**Si2Ge3SnN8 (Pm): setting the volume per atom by varying the biaxial strain in the (001) plane**

A volume per atom of 12.72 Å³, within 0.01 Å³, is targeted for Si2Ge3SnN8 (Pm) by varying the biaxial strain in the (001) plane. All runs were made in UPET with PET-OMat-S. Calculations can be carried out at -0.5, 0, +0.5 and +1 % only.

At 0 %, a value of 12.55 Å³ is obtained. The value so far is too low. Since stretching a crystal usually gives it more volume, the next run uses +1 %, which gives 12.72 Å³. The result is close enough to the target of 12.72 Å³, and two runs were needed in total.